The aim is to find the pressure at which MgHgTe2 (I-42d) has a lattice parameter c of 12.91 Å, within 0.01 Å. Each run is a PBEsol calculation in the unnamed plane-wave code. The search is limited to the settings 0, 1, 2 and 3 GPa, since runs are possible there and nowhere else.

The search starts at 0 GPa. The result is 13.01 Å.
So far the result is too high. It is known that pressure usually shortens the lattice parameters. This points to 2 GPa as the next setting, which gives 12.84 Å.
By a linear estimate from the last two runs, the target lies at about 1.2 GPa. The next run uses the nearest setting, 1 GPa, and gives 12.92 Å.
This result is close enough to the target, so no further run is needed.

The following table gives each run in sequence, from first to last.

```
pressure (GPa)  c (Å)
0               13.01
2               12.84
1               12.92
```